We wish to know the strain along [010] under uniaxial stress at which the uniaxial stress of Cu2Ag10Sn3Sb (Pm) comes to 0.7 GPa, give or take 0.1 GPa. Calculations with PBE, carried out in SIESTA 5.4.2, will settle the question. The settings at which a run can be made are -1.6, -0.8, +0.8 and +1.6 %, and none besides.

The opening run is made at +1.6 %, and it returns 1.3 GPa. Our value is too high at this stage. Since more stretching needs more tensile stress, the next setting to try is +0.8 %, and it gives 0.7 GPa. The value is now close enough to 0.7 GPa, and no further runs are needed.